At which share of Sb replaced by Bi does the lattice parameter a of ScSb (rock salt) reach 5.84 Å, within 0.01 Å? Calculations with PET-OMAD-S in UPET answer this. Only the values 0, 25, 50, 75 and 100 % can be sampled in the calculations.

The search begins at 0 %, which gives 5.80 Å.

Run one used the outermost setting, and the value came out too low. The remaining settings are all on one side. The search moved to 25 %. This run gave 5.84 Å.

This is within the tolerance of the target. The search ends here.